### Finding the share of Te replaced by S that gives ZrSnTe4 (single layer) the wanted lattice parameter a

At what share of Te replaced by S does the lattice parameter a of ZrSnTe4 (single layer) come to 3.619 Å, within 0.003 Å? This is settled by calculations with SIESTA 5.4.2 using LDA. Calculations are available only at 0, 25, 50, 75 and 100 %, so the answer has to be drawn from these settings.

The search begins at 0 %, where the result is 3.904 Å.

A value that is too high at the very end of the range leaves only the settings on one side to be tried, and the search accordingly moved to 50 %, where the result was 3.715 Å.

Linear estimation from the two most recent results places the target near 75 %. The closest setting on offer is 75 %, where the result is 3.617 Å.

This lies within the tolerance, and the search ended there.